Finding the biaxial strain in the (001) plane at which Mo (bcc) reaches a target Fermi velocity

This part of the report searches for the biaxial strain in the (001) plane that gives Mo (bcc) a Fermi velocity of 7.54 ×10⁵ m/s, within 0.02 ×10⁵ m/s, based on calculations with PW91 in VASP 6.6.1. Only the settings -1.6, -0.8, 0, +0.8 and +1.6 % were available for the runs.

The first run, at 0 %, gives 7.72 ×10⁵ m/s. This value is higher than the target, and to find out which way to go a second run was made at -0.8 %, which gives 7.80 ×10⁵ m/s. A straight line through the last two runs reaches the target at about +1.80 %, so the next run was made at the nearest available setting, +1.6 %, which gives 7.54 ×10⁵ m/s. Since this result lies within the tolerance, the search was complete after three runs.